At which strain along [0001] under uniaxial stress does the mean nearest-neighbour distance of MoN (NiAs type) reach 2.1687 Å, within 0.0007 Å? I answer this with PBEsol calculations in VASP. I can only run the calculations at 0, +0.75, +1.5 and +2.25 %, so the answer must be picked from these settings.

My first run, at 0 %, gives 2.1597 Å.

The current result is too low. I use the fact that stretching a crystal usually moves its atoms apart to choose the side, and run +1.5 %. The result is 2.1687 Å. This meets the target of 2.1687 Å within the tolerance, and the search stops.